To find the biaxial strain in the (0001) plane that brings the strain normal to the plane of HfTa4W2C7 (R3m) to -0.986 % within 0.100 %, runs with r2SCAN in VASP 6.6.1 are made at several settings. Runs could be performed at -1.5, -0.75, +0.75 and +1.5 % and at no other settings.

The search begins at -1.5 %, which gives 1.252 %. Here the value was too high, and a crystal that is stretched in a plane usually gets thinner across it. The next setting chosen on that basis was -0.75 %, giving 0.642 %. A straight line through the last two runs reaches the target at about +1.25 %. The nearest available setting is +1.5 %, which gives -1.259 %. The target lies between the results at -0.75 % and +1.5 %, so the next run is at +0.75 %, between the two. It gives -0.621 %. The search therefore ends without a match. Its closest result is -1.259 %, obtained with +1.5 %. The target of -0.986 % lies between the results for +0.75 % and +1.5 %, and a straight line through them would reach it at roughly +1.18 %.

Below, each of the runs described in this section is listed in the order in which it was made.

| strain (%) | normal strain (%) |
|---|---|
| -1.5 | 1.252 |
| -0.75 | 0.642 |
| 1.5 | -1.259 |
| 0.75 | -0.621 |